# Biaxial strain in the (001) plane and the minimum direct gap of ZrHfGe2O8 (Pmmm)

At which biaxial strain in the (001) plane does the minimum direct gap of ZrHfGe2O8 (Pmmm) reach 0.780 eV, within 0.020 eV? Calculations with PBE in VASP answer this. The calculations can be done at -1, 0, +1 and +2 % only.

A first run at 0 % gives 0.936 eV. The value is too high. A single run gives no direction, so we try +2 %. The result is 0.634 eV.

Drawing a straight line through the last two results gives about +1.0 %. The run at +1 %, the nearest setting, yields 0.786 eV. This meets the target of 0.780 eV within the tolerance. The search ends after three runs.